### Determination of the share of S replaced by Se giving a set lattice parameter a for PtS (rock salt)

For PtS (rock salt), which share of S replaced by Se gives a lattice parameter a of 5.3358 Å within 0.0100 Å? Calculations with BEEF-vdW in VASP decide. The admissible settings are 0, 25, 50, 75 and 100 %, and no others.

First run, at 75 %: 5.2802 Å. The result falls short of the target. To find the direction, a second run is made at 100 %, giving 5.3351 Å. This is within the tolerance, and the search ends.